I wanted to find which of 12 crystals of space group Cm that contain cobalt has a Young's modulus of 121.63 GPa, within 2.00 GPa, calculating the Young's modulus for one candidate at a time with EAM in LAMMPS. For each candidate, the mean nearest-neighbour distance from earlier calculations is as follows.

```
candidate     mean nearest-neighbour distance (Å)
Fe2Co3Ni                                   2.4412
Fe3CoNi3                                   2.4887
CoNiPt2                                    2.5447
Co2Ni3Cu2                                  2.4864
FeCoNi4Pt3                                 2.5239
Co4NiCu5                                   2.5068
Ti2TaCo3                                   2.6082
FeCo2Pt                                    2.5005
Al5CoPt                                    2.7030
Fe3Co3Ni4Pd2                               2.5300
Fe3CoNiPd                                  2.5348
Co5NiPd                                    2.4966
```

Among crystals of space group Cm that contain cobalt, earlier results indicate that a larger mean nearest-neighbour distance usually comes with a lower Young's modulus. This tells me which candidate to try.

Starting candidate: Co4NiCu5, result 160.07 GPa. To bring the value down, I picked Ti2TaCo3, with a larger mean nearest-neighbour distance (2.6082 Å), and got 120.30 GPa. This crystal is the one I was looking for.